Among 12 crystals that contain lutetium, we looked for a longitudinal speed of sound of 2.652 km/s to within 0.100 km/s, calculating one candidate at a time with MACE-MPA-0 in MACE 0.3.16. From earlier calculations we had the following values of mean nearest-neighbour distance for the candidates.

\begin{tabular}{lrr}
\hline
candidate & structure & mean nearest-neighbour distance (Å) \\
\hline
LuVHg & I4mm & 2.984 \\
LuHf2NbO8 & Cmm2 & 2.047 \\
LaLuSe3 & Pnma & 2.812 \\
LuSc2N3 & Immm & 2.273 \\
LuGaIn2O6 & P-6m2 & 2.085 \\
Lu2Sn2O7 & Fd-3m & 2.110 \\
LuScAs2O8 & I-4m2 & 1.804 \\
LuSc3S4 & Pm-3m & 2.632 \\
LaLuO3 & P6\_3/mmc & 2.234 \\
LuGaO3 & R3c & 2.003 \\
LuBi2 & Cmce & 3.188 \\
Lu2ScAlO6 & P-6m2 & 2.010 \\
\hline
\end{tabular}

Earlier results for crystals that contain lutetium showed that those with a larger mean nearest-neighbour distance mostly have a lower longitudinal speed of sound. This guided the choice of candidates.

The search began with LaLuO3. Its longitudinal speed of sound was 5.151 km/s. Since the result was too high, we chose LaLuSe3, with a larger mean nearest-neighbour distance (2.812 Å). Its result was 3.652 km/s. The value was above the target. We moved to a larger mean nearest-neighbour distance and took LuBi2 (3.188 Å), which gave 2.663 km/s. This was the crystal we were looking for, so the search ended after three runs.